## GeO2 (rutile): finding the biaxial strain in the (100) plane that gives the wanted band gap

To find the biaxial strain in the (100) plane at which the band gap of GeO2 (rutile) comes to 1.416 eV (within 0.050 eV), I ran PBEsol+D3(BJ) calculations in SIESTA. Before these runs, all structures were relaxed with PBEsol. Settings other than -3.6, -2.4, -1.2 and 0 % could not be run, so only those values are covered.

Starting at 0 %, the result is 1.207 eV.

With the first run at the end of the range already too low, the search could only move one way. Running -2.4 % gave 1.777 eV.

The last two results, joined by a straight line, hit the target at roughly -0.9 %. So next is -1.2 %, giving 1.446 eV.

That is within tolerance of the target, so the search stops here.